The goal is a crystal with a formation energy of −0.95 eV/atom, within 0.03 eV/atom, from among 11 crystals that contain aluminium. Each candidate is computed separately using PET-OMat-S in UPET 0.3.1.

Earlier calculations give the mean nearest-neighbour distance for every candidate. The values are as follows.

```
candidate            mean nearest-neighbour distance (Å)
Y2Al5GaN8 (P4/mmm)                                  2.04
AlPt (P4/mmm)                                       2.68
Al2NiCu (P4/mmm)                                    2.52
Al4GaIr5 (P4/mmm)                                   2.61
AlMo2B2 (Cmmm)                                      2.13
Ti3Ta3Al2C4 (P-3m1)                                 2.27
AlW (Cmme)                                          2.70
TiAlAg (P6_3/mmc)                                   2.69
AlAgHg2S4 (I-42m)                                   2.40
Al3Ir (R-3m)                                        2.64
ScAl3Ga4S12 (R3)                                    2.41
```

Earlier results for crystals that contain aluminium show that those with a larger mean nearest-neighbour distance mostly have a higher formation energy. This guides the choice.

The first candidate is ScAl3Ga4S12. Its formation energy comes out as −0.84 eV/atom. To bring the value down, a candidate with a smaller mean nearest-neighbour distance is taken: Ti3Ta3Al2C4, at 2.27 Å. The result is −0.74 eV/atom. The rule of thumb fails for Ti3Ta3Al2C4, whose result moved away from the target. The mean nearest-neighbour distance is therefore only a partial guide, and the search continues. Since the value is too high, the search moves to a smaller mean nearest-neighbour distance. AlMo2B2, with 2.13 Å, gives −0.46 eV/atom. The value for AlMo2B2 went against the rule of thumb, away from the target. This shows that the mean nearest-neighbour distance does not account for everything. The search carries on. Since the value is too high, the search moves to a smaller mean nearest-neighbour distance. Y2Al5GaN8, with 2.04 Å, gives −0.96 eV/atom. This crystal fulfils the condition. The search ends after four runs.